**Locating the pressure at which Cs2NaAuCl6 (I4/mmm) reaches the wanted mean nearest-neighbour distance**

Task for Cs2NaAuCl6 (I4/mmm): tune the pressure until the mean nearest-neighbour distance hits 2.6285 Å, within 0.0050 Å. All runs use PBE in VASP. The only settings we can calculate are 0, 1.5, 3 and 6 GPa.

We start at 0 GPa and get 2.6848 Å. The current value is too high. Because pressure usually brings the atoms closer together, the search continues with 1.5 GPa and gets 2.6511 Å. We fit a straight line to the last two runs, which hits the target near 2.5 GPa. The run at 3 GPa, closest to that, gives 2.6260 Å. The result falls within the tolerance, and the search ends.